The task: find, among 12 crystals that contain boron, a crystal whose maximum zone-centre phonon frequency without LO shift comes within 30 cm⁻¹ of 550 cm⁻¹. CP2K 2026.2 computes one candidate after the other with LDA.

Earlier calculations already give the mean nearest-neighbour distance of each candidate, listed below.

| candidate | mean nearest-neighbour distance (Å) |
|---|---|
| BP (Fmm2) | 1.833 |
| In2BSb3 (I-4m2) | 2.573 |
| B2PN (R3m) | 1.673 |
| GaB2P3 (Imm2) | 2.013 |
| BN (wurtzite) | 1.549 |
| AlB2AsP2 (I-4m2) | 2.066 |
| B2Te5 (I4/m) | 2.379 |
| Sc2BN3 (P-3m1) | 2.049 |
| AlBBiAs (P3m1) | 2.255 |
| InBSb2 (R3m) | 2.406 |
| AlB2N3 (P6_3/mcm) | 1.506 |
| BN (P-6m2) | 1.438 |

In earlier results for crystals that contain boron, candidates whose mean nearest-neighbour distance is larger mostly have a maximum zone-centre phonon frequency without LO shift that is lower. This guides which one the search tries.

First up is AlB2AsP2, yielding 707 cm⁻¹. That is too high, so we pick a crystal with a larger mean nearest-neighbour distance: AlBBiAs, with 2.255 Å. It gives 716 cm⁻¹. Against expectation, AlBBiAs takes the result further from the target. The mean nearest-neighbour distance clearly does not settle everything, and the search goes on. Since the value lies above the target, we choose InBSb2 for its larger mean nearest-neighbour distance, 2.406 Å. Its result is 531 cm⁻¹. With that, the search finds its crystal and ends.